## Search over biaxial strain in the (10-10) plane for a set minimum direct gap of MnCO3 (R-3c)

The question is which biaxial strain in the (10-10) plane brings the minimum direct gap of MnCO3 (R-3c) to 3.320 eV, within 0.007 eV. Calculations with SCAN in VASP answer it. These calculations start from structures relaxed with r2SCAN. The set of possible settings is limited to -1.5, -1, -0.5 and 0 %.

First setting: 0 %. Result: 3.420 eV.

The first setting lay at the edge of the range. The resulting value was too high. The search could only continue in one direction. It continued with −1 %. The value there is 3.321 eV.

This meets the target of 3.320 eV within the tolerance. The search stops after two runs.